# Finding a target maximum atomic spin moment among crystals that contain gadolinium

Among 10 crystals that contain gadolinium, we look for a maximum atomic spin moment of 6.99 μB, within 0.01 μB. Calculations with PBE+U in VASP test the candidates one after another. Each candidate has a known volume per atom. These values come from earlier calculations and are listed below.

| candidate | structure | volume per atom (Å³) |
|---|---|---|
| Gd2Zn3Be3Sb3 | P-62m | 19.9 |
| Ca3Gd4Pt4Sn13 | P4/m | 25.6 |
| GdNbO4 | C2/c | 13.2 |
| GdCoNi8Si2 | I4_1/amd | 12.3 |
| GdCu5Sn | Pnma | 15.9 |
| Gd2CdAu2 | P4/mbm | 24.6 |
| SrGd2Pd6P6 | Immm | 17.3 |
| GdIn4Pd | P2_1/m | 23.8 |
| Gd2ZnBi2 | Ibam | 29.1 |
| GdTeF | Pnma | 26.4 |

The choice is guided by earlier results. In crystals that contain gadolinium, a larger volume per atom mostly comes with a larger maximum atomic spin moment.

First up: Gd2Zn3Be3Sb3, with a maximum atomic spin moment of 6.92 μB. This falls short. A larger volume per atom should help, so Gd2ZnBi2 is tried. Its volume per atom is 29.1 Å³, its result 6.98 μB. This is close enough to 6.99 μB. The answer is Gd2ZnBi2, with 6.98 μB, after two runs.